This entry determines the share of Co replaced by Ir at which the density of Co (hcp) reaches 19.5 g/cm³, within 0.7 g/cm³, using MACE-MPA-0 calculations in MACE 0.3.16. Runs exist for 0, 25, 50, 75 and 100 % only.

At 25 %, the starting point, the result is 12.8 g/cm³. The result falls short of the target. To find the direction, a second run follows at 50 % and yields 16.3 g/cm³. The last two runs, joined by a straight line, point to roughly 73 %. 75 % is the closest setting available and yields 19.3 g/cm³. That result meets the target of 19.5 g/cm³ within the tolerance, so no further runs are needed.